# Identification of a crystal with a given shear modulus from among crystals that contain carbon

Using MACE-MPA-0+D3(BJ) in MACE, the shear modulus is calculated for one candidate after another, in order to find which of 11 crystals that contain carbon reaches 124.66 GPa within 5.00 GPa. The table below lists the volume per atom of each candidate, as obtained in earlier calculations.

```
candidate  structure  volume per atom (Å³)
SnCO4            I-4                 12.82
Si2SnCO8          C2                 11.94
NaAgCO3     P6_3/mmc                 12.90
Si3GeC4        P-43m                 10.72
NbAlC2        P6_3mc                 13.10
YScCO         P6_3mc                 15.27
HfSiC2        P6_3mc                 13.16
YAl2CNO         R-3m                 12.09
Si4SnC5          R3m                 11.41
Zn5TeC2        P-62m                 16.72
Pb2CO6            C2                 12.18
```

Among crystals that contain carbon, the shear modulus has in earlier results mostly fallen as the volume per atom rises, and the search is guided accordingly. For Zn5TeC2, the first candidate, the calculation gives 20.10 GPa. The result lies below the target. The next choice is therefore NbAlC2, whose volume per atom of 13.10 Å³ is smaller. Its result is 43.42 GPa. To raise the result, the search moves to a smaller volume per atom: Si3GeC4, with 10.72 Å³, gives 147.71 GPa. The last two results, joined by a straight line, point to a volume per atom of about 11.25 Å³. The nearest candidate left is Si4SnC5 (11.41 Å³), which gives 127.74 GPa. As this agrees with the target value of 124.66 GPa within the tolerance, this crystal is the one sought.